### A search over strain along [111] under uniaxial stress for a given density in RuSi (P2_13)

The question is at which strain along [111] under uniaxial stress the density of RuSi (P2_13) reaches 8.140 g/cm³, to within 0.010 g/cm³. We answer it by calculation with PBE in VASP. We should keep in mind that runs can only be made at the following settings: -3, -1.5, 0, +1.5 and +3 %.

Starting at 0 %, we find 8.081 g/cm³.

The value so far is too low. Since stretching a crystal usually lowers its density, the next setting should lie on the side this indicates, and so we take -3 %, which gives 8.210 g/cm³.

The straight line through the two most recent results crosses the target close to -1.4 %. So we run at -1.5 %, the nearest setting, and get 8.147 g/cm³.

The result is close enough to the target of 8.140 g/cm³, and no further runs are needed.